## A chosen maximum zone-centre phonon frequency without LO shift for MnBr2 (single layer), reached by varying the biaxial strain in its plane

The question is at what biaxial strain in its plane the maximum zone-centre phonon frequency without LO shift of MnBr2 (single layer) equals 234.1 cm⁻¹, give or take 0.4 cm⁻¹. Each run is a PBEsol calculation in SIESTA 5.4.2. Only a fixed set of settings can be run here: 0, +0.5, +1 and +1.5 %.

Run one is at 0 % and yields 239.2 cm⁻¹. We started at the end of the range, and the result came out too high. That leaves settings on one side only. Next is +0.5 %, which gives 236.6 cm⁻¹. A straight line through the last two runs reaches the target at about +0.98 %. The nearest available setting is +1 %, which gives 234.1 cm⁻¹. Good enough. The search is finished.